### Crystals that contain chlorine screened for a prescribed refractive index

Among 14 crystals that contain chlorine, the one with a refractive index of 1.87, within 0.02, is sought. The refractive index is calculated with r2SCAN in the unnamed plane-wave code for one candidate at a time. Earlier calculations provide the band gap for each candidate. These values are collected below.

| candidate | structure | band gap (eV) |
|---|---|---|
| NbGaCl6 | R-3 | 1.4 |
| K2BrClO6 | R3m | 4.8 |
| Cs2TeCl6 | Fm-3m | 2.9 |
| SrCl2 | Pnnm | 6.1 |
| Li2ClF | P4/mmm | 7.3 |
| LiAgCl2 | Pmn2_1 | 2.9 |
| Cs4HfGeCl12 | R-3m | 3.0 |
| Cs2PtCl5F | I4mm | 2.3 |
| KIn2Cl3 | Immm | 2.5 |
| SrCl2 | rutile | 6.0 |
| AgCl | zinc blende | 1.6 |
| Na3ClO | Pm-3m | 2.7 |
| Ag4Br3Cl | P-43m | 1.6 |
| LaClO | P4/nmm | 4.6 |

In earlier results for crystals that contain chlorine, the refractive index is mostly lower when the band gap is larger. The selection of candidates is based on this.

As the first candidate, K2BrClO6 is calculated, and its refractive index comes out as 1.59.

This result is below the target, so a crystal with a smaller band gap is taken next: Cs2PtCl5F, whose band gap is 2.3 eV. It gives 1.69.

The last result falls short of the target. A candidate with a smaller band gap is therefore calculated: AgCl (1.6 eV), which yields 1.87.

The target is thereby met within the tolerance, and this crystal is taken as the one looked for.